**Tuning the volume per atom of GaAlN2 (P3m1) by strain along [11-20] under uniaxial stress**

Target: a volume per atom of 10.82 Å³ for GaAlN2 (P3m1), within 0.01 Å³. Setting: strain along [11-20] under uniaxial stress. Method: PET-MAD-S 1.6 in UPET 0.3.1. Calculations are available only at -2.25, -1.5, -0.75 and 0 %.

A first run at 0 % yields 10.90 Å³. The value so far is too high. Since stretching a crystal usually gives it more volume, the next run uses -1.5 %. It gives 10.82 Å³. The result lies within the tolerance. The search ends after two runs.